Runs with r2SCAN in the unnamed plane-wave code determine at which pressure the density of Cs2SnCl6 (Fm-3m) equals 3.852 g/cm³, within 0.020 g/cm³. We can run calculations only at 0, 0.5, 1 and 2 GPa.

A first run at 0 GPa returns 3.444 g/cm³.

Because pressure raises the density, a result that is too low points to 0.5 GPa as the next setting. That run gives 3.576 g/cm³.

A linear estimate from the last two runs puts the target near 1.55 GPa. We run at 2 GPa, the closest available setting, and obtain 3.865 g/cm³.

That is within the tolerance, which ends the search after three runs.